We look for the pressure that gives MgNi3C (Pm-3m) a volume per atom of 10.40 Å³, within 0.03 Å³. Each run is a SevenNet-0 calculation in SevenNet. Runs were possible at a fixed set of settings only. These were 0, 3, 6, 9 and 12 GPa.

We start at 6 GPa. The result is 10.69 Å³. The current value is too high. Here the physics helps, since pressure lowers the volume per atom. The next setting is therefore 9 GPa. It gives 10.53 Å³. Draw a straight line through the last two points. It reaches the target near 11.4 GPa. At 12 GPa, the nearest option, the result is 10.39 Å³. The value is within the tolerance. No further runs are needed.

Here are all the runs from this search, in the order they were carried out.

```
pressure (GPa)	volume per atom (Å³)
6	10.69
9	10.53
12	10.39
```